Among 9 crystals of space group Immm that contain nitrogen, I wanted to find one with a lattice parameter b of 4.53 Å, allowing 0.03 Å. Rather than calculating all of them, I computed the lattice parameter b with vdW-DF-cx in SIESTA for one candidate after another. For each candidate the mean atomic mass is already known. It is listed in the following table.

| candidate | mean atomic mass (u) |
|---|---|
| Hf3AlN2 | 98.4 |
| Zr2NbN3 | 52.9 |
| Hf3BN2 | 95.7 |
| La3Si2N3O4 | 48.2 |
| NbCr2N3 | 39.8 |
| Zr2Ti2NbN5 | 44.1 |
| Hf2NbN3 | 82.0 |
| Ti2NbN3 | 38.4 |
| Hf3GaN2 | 105.5 |

My choice is guided by earlier results for crystals of space group Immm that contain nitrogen, in which those with a higher mean atomic mass mostly also show a larger lattice parameter b.

I began with NbCr2N3, for which the lattice parameter b comes out as 4.21 Å.

The result is below the target. Moving to a higher mean atomic mass, I took Zr2NbN3, at 52.9 u, which gives 4.51 Å.

I stop here, since this crystal meets the target of 4.53 Å.